Goal: find the biaxial strain in the (0001) plane that gives GaN (wurtzite) a volume per atom of 11.41 Å³, to within 0.02 Å³. Method: PET-MAD-S 1.6+D3(BJ) in UPET 0.3.1. The available settings are -1, -0.5, 0, +0.5 and +1 %. No other values can be run.

We start at 0 %. The result is 11.27 Å³. We try +1 % next, because the value is too low and stretching a crystal usually gives it more volume. The run gives 11.44 Å³. So the answer lies between 0 % and +1 %. Next we try +0.5 %. Result: 11.35 Å³. We stop here with no setting found. The results for +0.5 % and +1 % lie on either side of 11.41 Å³, and no setting lies between them. Both miss the tolerance. The closest result is 11.44 Å³, from +1 %. The target would be reached at about +0.83 % on a straight line.